Among 10 crystals of space group Cmcm that contain nitrogen, which one has a band gap of 2.3 eV (within 0.1 eV)? We compute candidates singly with PBE in VASP.

For each candidate, the table gives the mean nearest-neighbour distance known from earlier calculations.

| candidate | mean nearest-neighbour distance (Å) |
|---|---|
| Zr3AlN | 2.3990 |
| InCd2N | 2.4734 |
| Zr3N2O3 | 2.1161 |
| Hf3N2O3 | 2.0945 |
| TaNb2N3 | 2.2115 |
| Nb3N5 | 1.9923 |
| Ta3N5 | 2.0083 |
| YScInN3 | 2.2671 |
| Zr3BiN | 2.4398 |
| Al2GaN3 | 1.9025 |

To choose candidates, we use a trend from earlier results: among crystals of space group Cmcm that contain nitrogen, a larger mean nearest-neighbour distance mostly comes with a smaller band gap.

First we compute Zr3AlN and find a band gap of 0.0 eV.

The value lies below the target, so the next candidate has a smaller mean nearest-neighbour distance: Ta3N5 at 2.0083 Å, giving 1.2 eV.

Too low, so we turn to a smaller mean nearest-neighbour distance and pick Al2GaN3 (1.9025 Å). The result is 2.3 eV.

This meets the target 2.3 eV, so this crystal is the one we look for. The search ends after three runs.